This search concerns 12 films that contain niobium, of which one with a density of states near the Fermi level within 0.040 states/eV per atom of 0.970 states/eV per atom is to be found. Each candidate is evaluated separately in GPAW with PBEsol. Earlier calculations provide the mean nearest-neighbour distance for every candidate, as shown below.

| candidate | crystal structure | film | mean nearest-neighbour distance (Å) |
|---|---|---|---|
| NbAl3(100) | I4/mmm | 3.8 Å | 2.64 |
| TaNbB2(010) | Amm2 | 6.5 Å | 2.06 |
| NbPSe(100) | Immm | 6.9 Å | 2.44 |
| Ta2Nb4C3(10-10) | – | 8 Å, Ta at the surface | 2.13 |
| ScNbSiGe(010) | Pmc2_1 | 10.4 Å | 2.56 |
| TaNbC2(110) | P4/mmm | 6.7 Å | 2.15 |
| NbIrSi(100) | Pnma | 9.6 Å | 2.47 |
| Ta3Nb2V(010) | – | 14 Å, V at the surface | 2.71 |
| NbMnP(010) | Pnma | 3.6 Å | 2.38 |
| NbVSi4(0001) | – | 8 Å, Nb at the surface | 2.50 |
| Ti3Nb(10-10) | – | 10 Å, Nb at the surface | 2.73 |
| Nb6C5(110) | C2/m | 13.5 Å | 2.10 |

Earlier results for films that contain niobium show that those with a larger mean nearest-neighbour distance mostly have a higher density of states near the Fermi level. This is used to guide the choice of candidates.

The search begins with ScNbSiGe(010), giving 0.740 states/eV per atom. Being below the target, the result points to a larger mean nearest-neighbour distance. For Ta3Nb2V(010) (mean nearest-neighbour distance 2.71 Å), the calculation gave 1.503 states/eV per atom. A straight line through the last two results put the target at a mean nearest-neighbour distance of about 2.61 Å. Of the remaining candidates, NbAl3(100) came nearest (2.64 Å) and gave 0.986 states/eV per atom. This crystal reproduces 0.970 states/eV per atom within the tolerance and is therefore the one that was looked for.